Target minimum direct gap among crystals that contain tin

A minimum direct gap of 4.26 eV, within 0.10 eV, is looked for among 12 crystals that contain tin. Candidates are calculated singly with rVV10 in the unnamed code. Values of volume per atom, known for each candidate from previous calculations, are summarised in the following table.

| candidate | volume per atom (Å³) |
|---|---|
| SnAs2H22C16Br6F2 (P-1) | 13.5 |
| Ge4Sn4TeSe7 (Pm) | 27.7 |
| Sn4Se3S (Pm) | 28.1 |
| SnH9C3Br (P2_1/m) | 12.0 |
| SnH9C3Cl (P2_1/m) | 11.4 |
| Sn3Pb3Te3SeS2 (Cm) | 31.1 |
| ZrSnS4 (P-3m1) | 23.3 |
| HfSnSeS3 (P3m1) | 24.1 |
| SnPS3 (Pc) | 23.7 |
| Sn2Pb6Te3Se5 (Pm) | 32.1 |
| Nb2Sn3S10 (C2/m) | 23.2 |
| ZnSnTe2 (P-6m2) | 37.4 |

The candidates were chosen with the help of a trend seen in earlier results for crystals that contain tin: where the volume per atom is larger, the minimum direct gap is mostly smaller.

1. A first calculation for Sn3Pb3Te3SeS2 yields 0.31 eV.
2. With the result below the target, SnH9C3Cl is calculated next, as its volume per atom of 11.4 Å³ is smaller. This yields 4.33 eV.

Since the result lies within the tolerance of the target, the search among the crystals is ended here, after two runs.